At which biaxial strain in the (0001) plane does the volume per atom of BN (P6_3/mmc) come to 9.31 Å³? The tolerance is 0.02 Å³. To answer this, I ran GFN1-xTB calculations in tblite. The set of possible settings is -0.75, 0, +0.75 and +1.5 %, and no others can be run.

I started at 0 %. This gives 9.19 Å³.
So far the result is too low. Since stretching a crystal usually gives it more volume, the next setting should be +0.75 %. The run with +0.75 % gives 9.31 Å³.
This is within the tolerance. The search is complete.